Search over uniaxial strain along z for Y (hcp). Target volume per atom: 32.20 Å³ ± 0.06 Å³. Method PBEsol, program unnamed. Only -3, -2.5, -2, -1.5, -1, -0.5, 0, +0.5, +1, +1.5, +2, +2.5 and +3 % are open for calculation.

Starting at 0 %: 31.38 Å³. As stretching a crystal usually gives it more volume, a value that is too low calls for a step toward +3 %. That run gives 32.32 Å³.

The last two runs put the target at about +2.62 % on a straight line. The closest setting, +2.5 %, gives 32.17 Å³. The target is met within tolerance after three runs. No further runs.